# Screening crystals that contain rhenium for a desired density of states near the Fermi level

This search covers 11 crystals that contain rhenium. The target is a density of states near the Fermi level of 0.854 states/eV per atom, within 0.010 states/eV per atom, calculated with rVV10 in VASP 6.6.1 for one candidate at a time. Earlier calculations give the volume per atom of each candidate, listed below.

| candidate | structure | volume per atom (Å³) |
|---|---|---|
| ReBrN | P-6m2 | 14.97 |
| ReTe2 | P6_3/mmc | 27.51 |
| ReMoSe3S | P3m1 | 20.40 |
| ReMoO6 | Amm2 | 12.62 |
| TaReMoP3 | Amm2 | 15.25 |
| Re2TeS3 | P3m1 | 20.28 |
| ReMoTe3S | P3m1 | 24.12 |
| ReTe2 | CdI2 type | 26.90 |
| ReMoTe4 | P-6m2 | 27.03 |
| TaReTeSe3 | P3m1 | 23.28 |
| ReSnSe2S2 | P-3m1 | 22.54 |

Among crystals that contain rhenium, a larger volume per atom has in earlier results mostly gone with a higher density of states near the Fermi level. The search makes use of this.

For the first candidate, TaReTeSe3, the density of states near the Fermi level is found to be 0.766 states/eV per atom. The result falls short of the target, so the search turns to a larger volume per atom. With ReTe2 (CdI2 type), whose volume per atom is 26.90 Å³, the value is 0.723 states/eV per atom. The result for ReTe2 (CdI2 type) does not follow the rule of thumb and lies further from the target. Factors other than the volume per atom must matter, so the search is continued. Since the result is too low, ReTe2 (P6_3/mmc) is chosen next for its larger volume per atom of 27.51 Å³. The result is 0.850 states/eV per atom. The crystal therefore meets the requirement, and the search stops after three runs.